I am searching 13 films that contain oxygen for an ionisation energy of 9.25 eV, within 0.20 eV, calculating one candidate at a time with HSE03 in VASP 6.6.1. Geometries: relaxed earlier with PBEsol, then kept fixed for these calculations. Listing the band gap of each candidate, taken from calculations done before:

| candidate | crystal structure | film | band gap (eV) |
|---|---|---|---|
| LaCuSeO(100) | P4/nmm | 8.0 Å | 2.27 |
| SnSiO4(001) | P-42_1m | 11.9 Å | 1.41 |
| Sr3Cd2O5(001) | – | 13 Å, Cd at the surface | 1.43 |
| GeSnO4(010) | P2_1/c | 9.3 Å | 3.12 |
| MgO(10-10) | wurtzite | 14.3 Å | 4.12 |
| MgTi2SnO6(0001) | – | 9 Å, Sn at the surface | 3.77 |
| TiO2(001) | I4_1/amd | 21.5 Å | 2.57 |
| ZrHfO4(001) | P2_1/c | 5.4 Å | 4.81 |
| Sc2O3(0001) | – | 7 Å, O at the surface | 6.36 |
| CoSbO4(110) | Imma | 8.4 Å | 2.69 |
| CdO(11-20) | wurtzite | 7.3 Å | 1.68 |
| La2Si3N4O3(100) | P-42_1m | 7.8 Å | 2.51 |
| Y2ScAlO6(11-20) | P-6m2 | 7.0 Å | 4.33 |

Previous results for films that contain oxygen link a larger band gap with a higher ionisation energy in most cases, and I choose the next candidate with that in mind.

1. I started with SnSiO4(001) and got 6.24 eV.
2. To bring the value up I chose Y2ScAlO6(11-20), whose band gap of 4.33 eV is larger. Its result is 5.95 eV.
3. I expected Y2ScAlO6(11-20) to come closer, but it moved away. The band gap does not tell the whole story. To bring the value up I chose Sc2O3(0001), whose band gap of 6.36 eV is larger. Its result is 9.37 eV.

That matches 9.25 eV within tolerance, so I have my crystal.